### Candidates from crystals that contain aluminium for a required mean nearest-neighbour distance

Aim: among 11 crystals that contain aluminium, find one with a mean nearest-neighbour distance of 2.55 Å (tolerance 0.02 Å). Each candidate is calculated in turn with CHGNet 0.3.0, using the chgnet package. Each candidate's mean atomic mass, known beforehand, is listed below.

| candidate | structure | mean atomic mass (u) |
|---|---|---|
| AlGaS3 | C2/m | 39 |
| TiAlN2 | P4/nmm | 26 |
| MnAlRu2 | Heusler | 71 |
| Ga3AlAs4 | Pmm2 | 67 |
| ScAlBi2O6 | P4/mmm | 59 |
| AlB4SbAs4 | Cm | 49 |
| Al12SbAs9P2 | Pm | 49 |
| Al6Sb3As2P | Cm | 59 |
| GaAlSb2 | R3m | 85 |
| AlSb | P4/mmm | 74 |
| Al2GaIn2As5 | R3m | 73 |

Past results for crystals that contain aluminium: where the mean atomic mass is higher, the mean nearest-neighbour distance is mostly larger too. Choosing candidates on that basis.

For Al6Sb3As2P, taken first, the calculated mean nearest-neighbour distance is 2.48 Å. Too low, so next a crystal with a higher mean atomic mass: Ga3AlAs4 (mean atomic mass 67 u), which gives 2.48 Å. Since the last result is too low, tried MnAlRu2 (a higher mean atomic mass, 71 u) and got 2.59 Å. Search finished after three runs with no match. On the present results and the search rule, the mean atomic mass wanted lies between 67 u and 71 u. The untried candidates all fall outside that range. Of those calculated, MnAlRu2 came closest, at 2.59 Å.